Which share of Ga replaced by In gives GaN (wurtzite) the mean nearest-neighbour distance we want?

At which share of Ga replaced by In does the mean nearest-neighbour distance of GaN (wurtzite) reach 1.9493 Å, to within 0.0040 Å? Calculations with r2SCAN+D3(BJ) in the unnamed plane-wave code can answer that. Here the choice is restricted: a run can be set up at 0, 12.5, 50, 75 and 100 %, but nowhere else.

At 50 %, the starting point, the result is 1.9942 Å.
The value is above the target. With a single point the direction is unclear, so the next run is at 100 %, giving 2.1547 Å.
The last step went the wrong way, so the next run is on the other side, at 0 %. It gives 1.9400 Å.
The runs at 0 % and 50 % enclose the target, so the search moves to 12.5 %, between them, where the value is 1.9498 Å.
That is within the tolerance, so the search ends after four runs.

All the runs mentioned so far appear in the table below, listed in the order in which they were made.

\begin{tabular}{lr}
\hline
share replaced (\%) & mean nearest-neighbour distance (Å) \\
\hline
50 & 1.9942 \\
100 & 2.1547 \\
0 & 1.9400 \\
12.5 & 1.9498 \\
\hline
\end{tabular}